The aim is to find the share of Sc replaced by Pb at which Y2Sc2AlN5 (Cm) has a distance to the site's neighbours of 2.4903 Å, within 0.0030 Å. Method: PBE in VASP 6.6.1. The search is limited to 0, 10, 16.67 and 25 %, as runs at other settings are not possible.

The search starts at 25 %, with a result of 2.5539 Å.

Starting at the extreme setting left a value that is too high. Every remaining setting lies on one side. The next run uses 10 % and gives 2.4883 Å.

This meets the target of 2.4903 Å within the tolerance, and the search ends after two runs.